Goal: the biaxial strain in the (0001) plane at which the volume per atom of SiPbAs2 (R3m) reaches 27.81 Å³, within 0.06 Å³. Calculations with MACE-MPA-0+D3(BJ) in MACE answer this. Only the settings -1.5, -0.75, 0, +0.75 and +1.5 % are available for runs.

The first run, at 0 %, gives 27.23 Å³. It is known that stretching a crystal usually gives it more volume. With the value too low, the next setting is +1.5 %, and it gives 27.84 Å³. This is close enough to the target, and the search ends after two runs.